At which share of Ge replaced by Sn does SiGe (zinc blende) reach a volume per atom of 28.04 Å³, within 0.30 Å³? This is answered with PBE calculations in the unnamed plane-wave code. Only the settings 0, 25, 50, 75 and 100 % are available for calculation.

Run 1 is at 75 % and gives 26.40 Å³. Too low a value results. A second run at 25 % is made to find the direction and gives 23.40 Å³. The direction was wrong. The run at 100 % on the other side gives 27.97 Å³. This is within the tolerance. The search is complete.